Goal: find among 14 crystals that contain germanium a crystal whose band gap is 4.75 eV, within 0.20 eV. Each candidate was calculated separately with rSCAN in VASP. Before these calculations, all structures had already been relaxed with r2SCAN.

We used the known mean atomic mass of the candidates, listed here.

```
candidate          mean atomic mass (u)
Si2Ge4SnPb (I-4)                  84.07
SiGe (Cm)                         50.36
PdPt7Si7Ge (Pm)                  108.83
GeSb2Te4 (I-4m2)                 118.08
Ni7Si2Ge2 (P3m1)                  55.66
GeSb2S4 (I-4m2)                   63.48
ZrHf2GeO8 (Cm)                    54.07
Sc2Ge2Te4Se (Cm)                  91.62
SiGeP2O (P2_1)                    35.73
Al4GeO8 (C2/m)                    23.73
Ti2NbSi2Ge (P2/m)                 52.91
GeSn4PbTe6 (C2/m)                126.69
Si11Ge5 (Pm)                      42.01
SiGe5Sb8 (Pm)                     97.52
```

We used a trend from earlier results for crystals that contain germanium: those with a higher mean atomic mass mostly have a smaller band gap.

1. The search began with SiGeP2O. Its band gap was 1.49 eV.
2. Since the result was too low, we chose Al4GeO8, with a lower mean atomic mass (23.73 u). Its result was 4.73 eV.

That matched the target of 4.75 eV, and no further crystals were checked.